Question: at which strain along [001] under uniaxial stress does the mean nearest-neighbour distance of Ni4SiGe3 (Pmn2_1) reach 2.3395 Å, within 0.0003 Å? Answered by calculations with PET-OMat-S in UPET. Given: calculations can be carried out at -3, -1.5, 0, +1.5 and +3 % and at no intermediate or further setting.

Run 1 (+3 %): 2.3476 Å.

The value so far is too high. Since stretching a crystal usually moves its atoms apart, the next setting is 0 %, on the side this indicates. It gives 2.3415 Å.

Estimate (straight line, last two runs): −1.0 %. Available setting closest to it: −1.5 %, with 2.3396 Å.

This is close enough to the target, and the search ends here after three runs.